For WSi2 (I4/mmm), the share of Si replaced by Cr is varied until the density of states near the Fermi level reaches 0.241 states/eV per atom within 0.020 states/eV per atom. All runs use OFR2 in VASP. The workflow accepts 0, 5.56, 10 and 25 % as settings and no others.

At 0 %, the first run yields 0.116 states/eV per atom. Only settings on one side of the first run remain, since that run sat at the end of the range and fell below the target. Running 10 % gives 0.285 states/eV per atom.

A straight line through the last two runs reaches the target at about 7.4 %. The nearest available setting is 5.56 %, which gives 0.232 states/eV per atom. The target of 0.241 states/eV per atom is met within the tolerance after three runs.